Task: among 10 crystals that contain zinc, identify one whose band gap is 2.986 eV to within 0.100 eV. The band gap is obtained with GLLB-SC calculations in GPAW 26.7.0, one crystal at a time. All structures were first relaxed using r2SCAN.

The mean atomic mass, already known for each candidate, is listed below.

```
candidate    structure  mean atomic mass (u)
Zn6WMoN8            Pm                    49
Zn3SeS2          I-4m2                    57
ZnSiN2          Pna2_1                    30
Zn3SeS2           Imm2                    57
Zn2Si2SbAs3         C2                    67
K6ZnSe4         P6_3mc                    56
Zn8TeSe3S4        P3m1                    63
ZnCd3Te2Se2         Cm                   102
Zn3PbTe2Se2         Pm                   102
ZnCdTe2         Pmn2_1                   108
```

For crystals that contain zinc, earlier results show the band gap is mostly smaller where the mean atomic mass is higher. That points the way.

1. Starting with Zn8TeSe3S4, the calculated band gap is 0.813 eV.
2. Since the value falls short of the target, we choose a lower mean atomic mass: ZnSiN2 (30 u), which gives 5.234 eV.
3. A straight line through the last two results puts the target at a mean atomic mass of about 47 u. Of those left, Zn6WMoN8 is nearest (49 u) and gives 3.484 eV.
4. The linear estimate for the mean atomic mass is about 54 u. The nearest candidate left is K6ZnSe4 (56 u), giving 4.364 eV.
5. Against expectation, K6ZnSe4 moved away from the target. The mean atomic mass is therefore not decisive on its own. The search continues. Since the value exceeds the target, we choose a higher mean atomic mass: Zn3SeS2 (I-4m2) (57 u), which gives 3.042 eV.

We have found the crystal matching 2.986 eV, after five runs.